We look for a crystal with a maximum zone-centre phonon frequency without LO shift of 719 cm⁻¹ within 20 cm⁻¹ among 13 crystals of space group R-3c. Each candidate gets its own PBEsol calculation in the unnamed plane-wave code.

Earlier calculations supply the volume per atom for all candidates. We list them in the table below.

```
candidate	volume per atom (Å³)
Zr3N	17.67
Sc2O3	11.51
LuAlO3	9.85
Au2PdSn3	21.40
SrHfO3	13.53
TeO3	11.68
In2O3	12.75
LuYO3	13.73
Ni2O3	8.75
NbAl5	16.06
CuAu2Sn3	21.23
CuPd2Sn3	19.33
CrBO3	8.53
```

Among crystals of space group R-3c, a larger volume per atom mostly goes with a lower maximum zone-centre phonon frequency without LO shift, according to earlier results. This guides our choice of candidates.

A first calculation for Au2PdSn3 yields 181 cm⁻¹. That is too low, so we take a crystal with a smaller volume per atom: SrHfO3, with 13.53 Å³. It gives 812 cm⁻¹. A linear estimate from the last two results suggests a volume per atom of roughly 14.69 Å³. The closest remaining candidate is LuYO3 (13.73 Å³), which yields 652 cm⁻¹. We now compare the remaining candidates with the range that the search rule and the results define: a volume per atom between 13.53 Å³ and 13.73 Å³. None of them lies inside it, and the search closes here. The nearest value so far is 652 cm⁻¹, for LuYO3.